Sought is the strain along [111] under uniaxial stress at which Cu (fcc) has a density of 9.229 g/cm³, within 0.007 g/cm³. Calculations with PBEsol in Quantum ESPRESSO are used. Only 0, +1, +2 and +3 % are supported as settings for new runs.

A first run is made at 0 %, giving 9.376 g/cm³.

It is known that stretching a crystal usually lowers its density. With the current value too high, +1 % was therefore chosen next, and 9.330 g/cm³ was obtained.

Linear estimation from the last two runs gives about +3.2 %. The run is made at +3 %, the closest available, with the result 9.230 g/cm³.

The target of 9.229 g/cm³ is thus met within the tolerance, and the search is concluded after three runs.